## Selecting from crystals of four elements by net spin moment per atom

The task is to find, among 9 crystals of four elements, the one with a net spin moment per atom of 0.275 μB within 0.040 μB. Calculations with LDA in GPAW 26.7.0 treat the candidates one by one. Before these calculations, a relaxation with PBEsol fixed the crystal structures. The table below lists the density of states near the Fermi level for each candidate, taken from earlier calculations.

```
candidate	structure	DOS within 0.2 eV of the Fermi level (states/eV per atom)
Mn2CuAgP2	Pmm2	0.37
Nb2CrCN2	Imm2	0.47
KTiPBr	R3m	0.60
Sr2TiMoO6	I4/m	0.32
AlFePtRh	Pmmm	1.00
ZnCo3PdPt3	P4mm	1.04
SrZrFe4Ge4	C2/m	0.68
MnFe3NiPt	Pm	1.39
VNi2PtSi4	Pm	0.60
```

Earlier results for crystals of four elements show that those with a higher density of states near the Fermi level mostly have a larger net spin moment per atom. This guides the choice of candidates.

1. The first result, for Mn2CuAgP2, is 0.000 μB.
2. Too low. A candidate with a higher density of states near the Fermi level follows, namely KTiPBr at 0.60 states/eV per atom, and yields 0.247 μB.

The search ends here, after two runs, with this crystal as the answer.